The biaxial strain in the (100) plane at which SnSiO4 (Cmmm) attains a chosen maximum zone-centre phonon frequency without LO shift

The aim here is to find the biaxial strain in the (100) plane at which SnSiO4 (Cmmm) has a maximum zone-centre phonon frequency without LO shift of 833.07 cm⁻¹ to within 3.00 cm⁻¹. We address this with LDA in the unnamed plane-wave code. Runs are available at -1.6, -0.8, 0, +0.8 and +1.6 % and at no other settings.

Our first calculation was done at 0 %. It yields 847.98 cm⁻¹. This is too high. We needed a second point to see which direction helps and chose +0.8 %, which gives 834.23 cm⁻¹. That result lies within the tolerance, and no further runs were needed. The search took two runs in total.